# Finding the thickness of a film with (110) faces that gives WMo (Cmme) a target density of states near the Fermi level

The task was to determine at which thickness of a film with (110) faces WMo (Cmme) has a density of states near the Fermi level of 0.819 states/eV per atom to within 0.010 states/eV per atom. I answered it with PBE+rVV10L runs in VASP 6.6.1. All structures used here had first been relaxed with PBEsol. My runs are restricted to a fixed set of settings, namely 5.1, 6.4, 7.7 and 9 Å.

At 5.1 Å, the first result was 1.030 states/eV per atom. Because the first result was too high at the extreme setting, only one side of the range is left to search. I took 7.7 Å next and obtained 0.909 states/eV per atom.

The value moved the right way, but not enough. The next run, at 9 Å, gave 0.816 states/eV per atom. With 0.816 states/eV per atom at 9 Å, the target of 0.819 states/eV per atom is met after three runs.